The objective is a mean nearest-neighbour distance of 2.14 Å for MoC (WC type), to within 0.01 Å, by adjusting the shear strain between [0001] and [11-20]. Each run is a TM calculation in VASP 6.6.1. Only the following settings can be evaluated: 0, +1.8, +3.6 and +5.4 %.

At 0 %, the initial run gives 2.19 Å. The first run used the setting at one end of the available range, and its result was too high. Only settings on one side therefore remain, and the next run uses +3.6 %. It gives 2.16 Å. A linear estimate from the last two runs places the target near +6.0 %. The run is therefore made at +5.4 %, the closest available setting, and gives 2.14 Å. The result agrees with the target of 2.14 Å within the tolerance, so no further runs are needed.